Sr3CdSiGe4 (Cm): density as controlled by share of Sr replaced by Ba

Target: a density of 5.21 g/cm³ ± 0.03 g/cm³ for Sr3CdSiGe4 (Cm). The setting varied is share of Sr replaced by Ba, and each run is a PBEsol calculation in CP2K. The available settings are limited to 0, 33.3, 66.7 and 100 %.

The first run, at 0 %, gives 5.07 g/cm³. An undershoot at the very first run, which used the outermost setting, leaves a single direction open. Moving one step in that direction, to 33.3 %, gives 5.22 g/cm³. The result falls within the tolerance, which completes the search. Between the runs, an interpolated estimate for exactly 5.21 g/cm³ is 31.1 %.